Among 10 crystals of four elements, a crystal with a density of 4.6 g/cm³, within 0.2 g/cm³, was sought. Candidates were calculated one after another with PET-MAD-S 1.6 in UPET.

Each candidate was listed with its mean atomic mass, which was known beforehand.

| candidate | structure | mean atomic mass (u) |
|---|---|---|
| ZnPdRuPb | P4mm | 120.0 |
| Sc4Zr2VTe2 | Amm2 | 74.3 |
| ZnHgTeS | Cm | 106.4 |
| Al4SbAs2P | R3m | 51.3 |
| AlIn4As3N2 | C2 | 73.9 |
| Pb4TeSeS2 | P2/m | 137.4 |
| Al2Ga3InSb6 | Cm | 92.4 |
| AlGa5As4P2 | Pmm2 | 61.4 |
| Ga2InBi2As | I-4m2 | 124.5 |
| InHClF | Pmmm | 42.6 |

Since earlier results for crystals of four elements had mostly paired a higher mean atomic mass with a higher density, this relation was used to pick the next candidate.

The search started with Al4SbAs2P, for which the result was 3.6 g/cm³. The value lay below the target. AlGa5As4P2, with a higher mean atomic mass of 61.4 u, was calculated next and gave 4.6 g/cm³. This crystal was the one sought, and no further candidates were examined.